Below, 15 crystals of two elements are examined one at a time until one has a shear modulus within 6.00 GPa of 111.35 GPa. Each shear modulus is calculated with PBEsol in VASP. We already have the mean nearest-neighbour distance of every candidate from earlier calculations. These values are:

```
candidate,structure,mean nearest-neighbour distance (Å)
ZnAg,R-3m,2.7460
ScAu4,I4/m,2.8679
BP,zinc blende,1.9577
CrB,I4_1/amd,1.9531
AgI,wurtzite,2.7912
WO2,rutile,1.9689
Zn6Mo,Fm-3m,2.6819
MoP,I4_1md,2.4386
NbW3,P4/mmm,2.7531
MgTe,wurtzite,2.7878
Bi4Se3,R-3m,2.9540
SiSn,rock salt,2.7905
ZrW,Cmmm,2.8525
AlNi,WC type,2.4602
NiTe2,Pa-3,2.5992
```

In earlier results for crystals of two elements, the shear modulus was mostly lower when the mean nearest-neighbour distance was larger. The next candidate is chosen with this in mind. Starting with CrB, we obtain 244.27 GPa. The result lies above the target, so the search moves to a larger mean nearest-neighbour distance. Zn6Mo, at 2.6819 Å, gives 49.86 GPa. A linear estimate from the last two results points to a mean nearest-neighbour distance of about 2.4514 Å. The closest candidate left is AlNi, at 2.4602 Å. It gives 77.19 GPa. The value lies below the target. The next candidate, MoP, has a smaller mean nearest-neighbour distance of 2.4386 Å and yields 120.74 GPa. The search ends here without a match. Judging by the results so far and the rule that guided the search, the crystal we are looking for should have a mean nearest-neighbour distance between 2.4386 Å and 2.4602 Å, but none of the candidates not yet computed falls in that range. The closest result came from MoP, at 120.74 GPa.